For NaAlSi (P4/nmm), the pressure is varied until the minimum optical phonon frequency equals 122.3 cm⁻¹ within 0.7 cm⁻¹. Each run uses PBEsol in VASP. Runs are possible only at the following settings: 0, 2, 4 and 6 GPa.

Starting point: 0 GPa, with a result of 107.8 cm⁻¹. The first run used the outermost setting and gave a value that is too low. Only settings on one side remain, so the next run uses 2 GPa. It gives 117.0 cm⁻¹. By a linear estimate through the last two points, the target lies at about 3.2 GPa. The next run uses 4 GPa and yields 120.8 cm⁻¹.

The direction was right, the step too short. A run at 6 GPa gives 122.6 cm⁻¹. With this result inside the tolerance of the target, the search is complete. Interpolated between the calculated points, exactly 122.3 cm⁻¹ lies at about 5.67 GPa.